I looked for the share of P replaced by Sb at which InP (zinc blende) has a density of 4.55 g/cm³, allowing 0.05 g/cm³ either way, and used MACE-MPA-0 in MACE for every run. The settings are limited to 0, 25, 50, 75 and 100 %, so any run has to use one of them.

The search began at 25 %, with a result of 4.85 g/cm³. The result lies above the target, but one run says nothing about the direction, so I added a run at 0 %. That gave 4.53 g/cm³. Since this lies within the tolerance, no further runs were needed. The search took two runs in total. By interpolating between the runs, I place the exact target of 4.55 g/cm³ at about 1.6 %.